## Band gap of crystals that contain aluminium: search for a target value

This section searches 16 crystals that contain aluminium for a band gap of 1.31 eV, within 0.30 eV. Calculations are done individually with GPAW, using HSE06@PBE. Geometry relaxation had been carried out with r2SCAN and was not repeated here.

The mean atomic mass of each candidate is already known and is listed below.

| candidate | structure | mean atomic mass (u) |
|---|---|---|
| La2AlBiO6 | P-6m2 | 61.0 |
| AlPO4 | P6_422 | 20.3 |
| Mg3Al2N4 | C2/c | 20.3 |
| AlPO4 | I-4 | 20.3 |
| Li3Al2GaO6 | C2/m | 20.0 |
| BaMg3Nb2Al2O12 | I4mm | 32.1 |
| Al4SbAsP2 | P-42m | 45.8 |
| Al2GaIn3As6 | Pm | 76.5 |
| CaHfAl2O6 | R32 | 36.9 |
| Al4As2PN | Cm | 37.8 |
| Al5SbAs5P | Cm | 55.2 |
| Al5GaSb4As2 | Pm | 70.1 |
| Cs2AlGaS4 | C2 | 61.3 |
| Ba2TaAlO6 | P4/mmm | 57.9 |
| LuAlGa2Se6 | R3 | 81.5 |
| Al2BN3 | P3m1 | 17.8 |

In earlier results for crystals that contain aluminium, mean atomic mass and band gap mostly change in opposite directions. Candidates are chosen accordingly. CaHfAl2O6 is calculated first and gives 5.82 eV. Too high. Moving to a higher mean atomic mass, the next run is Al2GaIn3As6 (mean atomic mass 76.5 u), with a result of 0.99 eV. A linear estimate from the last two results gives a mean atomic mass of roughly 73.9 u. The closest remaining candidate is Al5GaSb4As2 (70.1 u), with a result of 1.52 eV. The result matches the target, which identifies this crystal as the one sought and ends the search.